# Finding the number of layers that gives InSe (C2/m) the wanted minimum direct gap

We want to find the number of layers at which InSe (C2/m) has a minimum direct gap of 2.0 eV, give or take 0.1 eV. To find it, we run PBE+D3 in GPAW. We took the structures as relaxed with PBE+D3(BJ) and then ran the calculations on them. The set of possible runs is limited to 1, 2, 3 and 4 layers.

Our first setting is 3 layers, and it gives 1.5 eV. We're below the target, and from one run we can't see which way to go. The next run, at 1 layer, gives 2.0 eV. That meets the target of 2.0 eV within the tolerance. The search took two runs in total.